### Adjusting the share of S replaced by Se to set the volume per atom of LiSbS2 (P2_1/m)

For LiSbS2 (P2_1/m), the aim was to find the share of S replaced by Se at which the volume per atom came to 21.9 Å³, to within 0.1 Å³. This was done by calculations with PBE, using the unnamed code. Calculations could be performed at 0, 25, 50, 75 and 100 %, and at these settings alone.

At 50 %, the first calculation yielded 23.7 Å³. As the result lay above the target and the direction was not yet known, a second run was made at 75 %. This gave 24.2 Å³. The previous step had been in the wrong direction. A run on the opposite side, at 0 %, gave 21.9 Å³. The result was therefore close enough to the target of 21.9 Å³, and no further runs were made.